**Screening crystals of three elements for their maximum zone-centre phonon frequency without LO shift**

We look among 10 crystals of three elements for one with a maximum zone-centre phonon frequency without LO shift of 916 cm⁻¹, within 10 cm⁻¹. The maximum zone-centre phonon frequency without LO shift is calculated with rigid-ion Morse in LAMMPS, one candidate after another. The following table gives the bulk modulus for each candidate. All values come from earlier calculations.

```
candidate	structure	bulk modulus (GPa)
Sr3Ca2O5	C2/m	89
Ca6GeO8	Fm-3m	113
ScAlO3	R3c	212
Al2GeO5	Pnma	163
Ca2ZnO3	P-3m1	131
MgZr2O5	Cmcm	162
TiSiO4	Cmmm	268
MgZn5O6	P31m	145
ZrTi3O8	Cmmm	234
Li8SnO6	P6_3cm	102
```

Among crystals of three elements, a higher bulk modulus mostly goes with a higher maximum zone-centre phonon frequency without LO shift, as earlier results show. This tells us which candidates to try first.

Starting with TiSiO4, we obtain a maximum zone-centre phonon frequency without LO shift of 953 cm⁻¹.

To bring the value down, the next candidate is ZrTi3O8, with a lower bulk modulus, namely 234 GPa. Its result is 918 cm⁻¹.

This crystal therefore meets the target of 916 cm⁻¹ within the tolerance, and the search ends after two runs.